At which share of C replaced by Ge does the shear modulus of SiC (wurtzite) reach 74.67 GPa, within 5.00 GPa? Calculations with PBEsol in GPAW 26.7.0 answer this. Only the values 0, 33.3, 66.7, 83.3 and 100 % can be sampled in the calculations.

We start at 83.3 %. The result is 63.96 GPa. This is too low. One run does not show which way to go, so a second run is made at 100 %. It gives 56.08 GPa. A straight line through the last two runs reaches the target at about 61 %. The nearest available setting is 66.7 %, which gives 76.79 GPa. This value is close enough to the target. The search is complete after three runs.

Below is the full list of runs, in the order in which they were made.

| share replaced (%) | shear modulus (GPa) |
|---|---|
| 83.3 | 63.96 |
| 100 | 56.08 |
| 66.7 | 76.79 |